Among films with (11-20) faces, one with the right ionisation energy

One by one, 11 films with (11-20) faces can be calculated with PBE in VASP 6.6.1. The question is which of them has an ionisation energy of 4.4 eV, within 0.1 eV. Earlier calculations supply one number per candidate, the band gap:

```
candidate            crystal structure                    film  band gap (eV)
GePb2C(11-20)                      R3m                   4.1 Å           0.47
Si3Sn(11-20)                       R3m         8.1 Å, H-capped           1.18
Al4Ga6Sb5As5(11-20)                  –  9 Å, As at the surface           0.72
ScTlS2(11-20)                 P6_3/mmc                   3.8 Å           2.60
Pb2TeSe(11-20)                    R-3m                   9.0 Å           1.05
MgScGaO4(11-20)                    R3m                   8.3 Å           3.04
Li2TaSbO6(11-20)                   R-3                   7.8 Å           2.05
TaGaC2(11-20)                      R3m                   3.4 Å           0.82
Ga4As3P(11-20)                     R3m                  10.1 Å           0.88
KYS2(11-20)                       R-3m                   4.0 Å           3.03
MgCd2Te3(11-20)                   P3m1                   9.3 Å           1.68
```

A pattern from earlier results for films with (11-20) faces helps here: those whose band gap is larger mostly have an ionisation energy that is higher.

The search starts with KYS2(11-20), whose ionisation energy turns out to be 5.3 eV.

That is too high, so the next candidate should have a smaller band gap: Li2TaSbO6(11-20), at 2.05 eV. It gives 7.2 eV.

Against the rule of thumb, Li2TaSbO6(11-20) takes us further from the target. The band gap is evidently not the only thing that counts, and the search continues. Since the result is too high, the search turns to GePb2C(11-20), whose band gap is smaller at 0.47 eV. Its result is 4.4 eV.

That is close enough to the target to end the search, after three runs, with this crystal.